# YZrHf2 (P-6m2): control of the lattice parameter c by variation of the pressure

Calculations with PBEsol, performed in GPAW, are used to find the pressure that brings the lattice parameter c of YZrHf2 (P-6m2) to 10.312 Å within 0.003 Å. Runs are possible at 0, 0.5, 1 and 1.5 GPa only, and no other settings were considered.

The initial run is performed at 1.5 GPa and gives 10.292 Å. Because pressure usually shortens the lattice parameters, and the current value is too low, the search was moved to 0.5 GPa. There, 10.329 Å was obtained.

Assuming a linear dependence between the last two points, the target would be reached at about 0.96 GPa. At 1 GPa, the nearest setting available, 10.310 Å is obtained. This result meets the target within the tolerance. The search was accordingly concluded, three runs having been made in all.